## Crystals that contain sulfur: search for a set band gap

This search looked for a crystal among 12 crystals that contain sulfur whose band gap came to 0.4 eV within 0.1 eV, calculating each candidate in turn with PBEsol+D3(BJ) in GPAW 26.7.0. Before these calculations, all structures had been relaxed using r2SCAN. The table below gave the known mean atomic mass of each candidate.

| candidate | structure | mean atomic mass (u) |
|---|---|---|
| Na2SrGeS4 | I-42m | 41.8 |
| ZnPb3SeS3 | Pm | 107.8 |
| Cd4SeS3 | C2/m | 78.1 |
| Mg5Cd6HgTe6S6 | P31m | 81.4 |
| Ge2SeS3 | C2 | 53.4 |
| CdAu2GeS4 | Amm2 | 88.4 |
| ZnCd5Se3S3 | P3m1 | 80.0 |
| MgCd5Se3S3 | P3m1 | 76.6 |
| RbS3Br | R3m | 52.3 |
| Zn2CdHg5Se4S4 | Amm2 | 105.6 |
| Hg3SeS2 | Cm | 124.1 |
| ZnCd5SeS5 | P31m | 72.2 |

Earlier results for crystals that contain sulfur had shown that those with a higher mean atomic mass mostly had a smaller band gap. This guided the choice of candidates.

The first candidate was MgCd5Se3S3, with a band gap of 0.8 eV. A result that high called for a higher mean atomic mass. The next candidate, CdAu2GeS4, with a mean atomic mass of 88.4 u, gave 0.0 eV. A linear estimate through the last two results suggested a mean atomic mass near 82.5 u. The nearest remaining candidate, Mg5Cd6HgTe6S6 at 81.4 u, yielded 0.4 eV. This crystal met the tolerance, and the search stopped after three runs.